For 13 crystals that contain cobalt, the question is which one has a band gap on the k-point mesh of 1.8 eV, give or take 0.1 eV. The band gap on the k-point mesh of each candidate is calculated in turn with PBE+U in VASP. A gap below 0.1 eV counts as zero.

The table below lists the formation energy of each candidate, taken from earlier calculations.

```
candidate              formation energy (eV/atom)
V3CoO7 (R-3)                               -2.215
Na3MgCo2F9 (P4/mmm)                        -2.844
Eu3Zn4Co5Ni3 (P6_3mc)                      -0.041
Co2OF2 (I4/mmm)                            -1.832
Cr2CoO5 (P2_1)                             -1.735
LiCoMo2O8 (C2/c)                           -1.920
Zn2Co2OF6 (I4_1/amd)                       -2.168
CaNbCoO5 (C2/c)                            -2.616
KCoW2O8 (C2/m)                             -1.940
EuTiCo11 (Imm2)                            -0.022
TaCoO4 (I4_1md)                            -2.433
Na3Li2CoF8 (R-3m)                          -2.804
Ca3Co2O5 (P1)                              -2.456
```

The choice of candidates follows a pattern seen in earlier results for crystals that contain cobalt: a higher formation energy mostly comes with a smaller band gap on the k-point mesh.

First in line is Zn2Co2OF6, with a band gap on the k-point mesh of 1.6 eV.

Since the value is below the target, a candidate with a lower formation energy is chosen: TaCoO4, at -2.433 eV/atom. Its result is 1.1 eV.

The result for TaCoO4 moved away from the target, against the rule of thumb, so formation energy is not all that counts. The search goes on. With the result too low, Na3MgCo2F9 follows, having a lower formation energy of -2.844 eV/atom. It gives 2.5 eV.

Following a straight line through the previous two results, a formation energy of about -2.638 eV/atom should hit the target. The candidate nearest to that is CaNbCoO5 (-2.616 eV/atom), giving 1.3 eV.

A linear estimate from the last two results gives a formation energy of about -2.711 eV/atom. With -2.804 eV/atom, Na3Li2CoF8 is the closest of the remaining crystals, and it yields 1.9 eV.

Here the search is complete. This is the crystal that matches 1.8 eV.